The pressure is sought at which WMo3Te5S3 (Pm) has a band gap of 0.52 eV (tolerance 0.01 eV). Runs are done with rev-vdW-DF2 in VASP 6.6.1. No settings other than 0, 1, 2, 3 and 4 GPa can be run.

The first run, at 2 GPa, gives 0.57 eV. Since the value is too high and one run does not show the trend, the next run is at 3 GPa. Result: 0.52 eV. This is within tolerance of the target, and the search ends.